Tuning the volume per atom of Rb (bcc) through the share of Rb replaced by Na

The aim of this part of the work was to locate the share of Rb replaced by Na for which the volume per atom of Rb (bcc) equals 84.622 Å³ within a tolerance of 2.000 Å³. The calculations were carried out with PBEsol in GPAW. Since runs are possible only at 0, 25, 50, 75 and 100 %, the answer is restricted to these values.

The first calculation, at 100 %, gives 36.343 Å³.

The opening run used an extreme setting and fell short of the target. This left settings on only one side to test, so 75 % was tried next and yielded 47.082 Å³.

The direction of the last step was correct, but its size was insufficient. A run further along, at 25 %, gives 70.121 Å³.

The last step moved the value in the right direction but not far enough, so we continued to 0 %, which gives 84.884 Å³.

This value lies within the tolerance, so the search was complete after four runs.